Finding the share of Zn replaced by Cd that gives ZnS (zinc blende) a chosen mean nearest-neighbour distance

I tried to determine the share of Zn replaced by Cd at which ZnS (zinc blende) reaches a mean nearest-neighbour distance of 2.538 Å, allowing a deviation of 0.010 Å. All runs were done with PET-OMat-S+D3(BJ) in UPET. Only 0, 25, 50, 75 and 100 % could be used as settings in my runs.

At 50 %, where I began, the value came out as 2.393 Å.

With the value too low and only one point so far, I needed a second run to see the trend. At 100 % I got 2.539 Å. That is close enough to the target of 2.538 Å, and the search ended after two runs.